## Matching a required minimum direct gap across crystals that contain germanium

To determine which of 8 crystals that contain germanium has a minimum direct gap of 0.84 eV (tolerance 0.10 eV), successive optB86b-vdW calculations were performed in VASP 6.6.1, one candidate at a time. Prior to these calculations, all structures were relaxed with r2SCAN+rVV10.

The mean atomic mass of every candidate is known in advance and is given in the following table.

| candidate | structure | mean atomic mass (u) |
|---|---|---|
| HfTi2GeO8 | Pmm2 | 39.57 |
| GeSnPb2F8 | P4mm | 63.14 |
| HfTi2GeS8 | Pmm2 | 50.28 |
| Ge7SnSe8 | Cm | 78.68 |
| ScGeSbSe4 | R3m | 79.32 |
| GeSnS3 | P2_1/c | 57.50 |
| GeBiSbTe4 | R3m | 130.54 |
| Ca2GeSnF8 | P4mm | 35.29 |

In previous work on crystals that contain germanium, crystals with a higher mean atomic mass were found for the most part to have a smaller minimum direct gap. This observation informed the order in which candidates were examined. We began with GeBiSbTe4, for which the minimum direct gap was calculated to be 0.52 eV. Since the value was too low, ScGeSbSe4 was calculated next, its mean atomic mass of 79.32 u being lower. The result was 0.21 eV. Against expectation, ScGeSbSe4 took the value further from the target. The mean atomic mass therefore does not determine the outcome on its own, and the search proceeded. To raise the value, a candidate with a lower mean atomic mass was selected. GeSnPb2F8, with 63.14 u, gave 3.55 eV. Linear estimation from the two most recent results points to a mean atomic mass of about 76.27 u. Among the remaining crystals, Ge7SnSe8, with 78.68 u, is closest and gave 0.82 eV. This crystal thus satisfies the target of 0.84 eV and concludes the search.